## Searching crystals of three elements for a target mean nearest-neighbour distance

Target: a mean nearest-neighbour distance of 2.16 Å, within 0.03 Å, among 9 crystals of three elements. Candidates are computed one by one using PBE in VASP.

The mean atomic mass is already known for all candidates:

```json
[
  {"candidate": "GaPbO2", "structure": "P6_3/mmc", "mean atomic mass (u)": 77},
  {"candidate": "Mg3FeB8", "structure": "Cmmm", "mean atomic mass (u)": 18},
  {"candidate": "Fe8Co5Ni3", "structure": "P2/m", "mean atomic mass (u)": 57},
  {"candidate": "GeSiC2", "structure": "P3m1", "mean atomic mass (u)": 31},
  {"candidate": "Cd2BiCl", "structure": "P-6m2", "mean atomic mass (u)": 117},
  {"candidate": "Al2Ni3Ag3", "structure": "Pmm2", "mean atomic mass (u)": 69},
  {"candidate": "Si2GeSn", "structure": "R3m", "mean atomic mass (u)": 62},
  {"candidate": "ZrNb2O6", "structure": "Immm", "mean atomic mass (u)": 41},
  {"candidate": "Al5P4N", "structure": "R3m", "mean atomic mass (u)": 27}
]
```

Following earlier results for crystals of three elements, in which a higher mean atomic mass mostly came with a larger mean nearest-neighbour distance, the choice is made accordingly.

Starting with Mg3FeB8, the mean nearest-neighbour distance comes out as 1.95 Å. Below the target, hence ZrNb2O6 next, whose mean atomic mass of 41 u is higher. Result: 2.17 Å. The target, 2.16 Å, is met within tolerance, so the search ends with this crystal after two runs.